The pressure at which Nb (bcc) reaches a target Fermi velocity

Calculations with PBE in CP2K locate the pressure at which the Fermi velocity of Nb (bcc) comes to 5.700 ×10⁵ m/s, accepting a deviation of 0.020 ×10⁵ m/s. We compute this quantity only at 0, 5, 10 and 15 GPa.

A first calculation at 0 GPa gives 5.552 ×10⁵ m/s. Because the first run sits at an extreme setting and its value falls short of the target, every remaining candidate lies on one side. The next run uses 10 GPa and yields 5.831 ×10⁵ m/s. The straight line through the two most recent points crosses the target at roughly 5.3 GPa. Running at 5 GPa, as close as the settings allow, gives 5.700 ×10⁵ m/s. The result meets the tolerance, and no further runs are needed.